At which biaxial strain in the (100) plane does SiGeSn2 (C2/m) reach a density of 4.94 g/cm³, within 0.02 g/cm³? We answer this with PET-MAD-S 1.6 calculations in UPET. We can run at 0, +1.5, +3 and +4.5 % only.

First, at 0 %: 5.07 g/cm³.

It is known that stretching a crystal usually lowers its density. As the current value is too high, the search moves to +1.5 % and obtains 4.95 g/cm³. The target of 4.94 g/cm³ is thus met within the tolerance after two runs.